Locating a target density among crystals of two elements

To identify which of 11 crystals of two elements reaches a density of 7.5 g/cm³, within 0.4 g/cm³, the candidates are calculated in turn with r2SCAN in VASP 6.6.1. The mean atomic mass of each candidate is already known and is listed below.

\begin{tabular}{lrr}
\hline
candidate & structure & mean atomic mass (u) \\
\hline
W3P & I-42m & 145.62 \\
CrMo & Cmmm & 73.97 \\
La2Sb & I4/mmm & 133.19 \\
ZrNi3 & Cu3Au type & 66.83 \\
Si5Ge & P31m & 35.51 \\
PtGe & wurtzite & 133.86 \\
KCl & CsCl type & 37.27 \\
CaLi5 & P6/mmm & 12.46 \\
VSe & WC type & 64.96 \\
GaGe & zinc blende & 71.18 \\
Al3Ni & R-3m & 34.91 \\
\hline
\end{tabular}

It is known from earlier results for crystals of two elements that the density is mostly higher when the mean atomic mass is higher. The search is directed accordingly. A density of 8.6 g/cm³ is obtained for the first candidate, ZrNi3. The result exceeds the target, and a candidate with a lower mean atomic mass is therefore chosen, namely KCl (37.27 u). It yields 2.3 g/cm³. A mean atomic mass of about 61.67 u is estimated for the target by a straight line through the last two points. VSe, with 64.96 u, comes nearest and yields 7.0 g/cm³. No crystal was found. To reach 7.5 g/cm³, a mean atomic mass between 64.96 u and 66.83 u would be required according to the results and the search rule, and no untried candidate has one. The value for VSe, 7.0 g/cm³, came closest.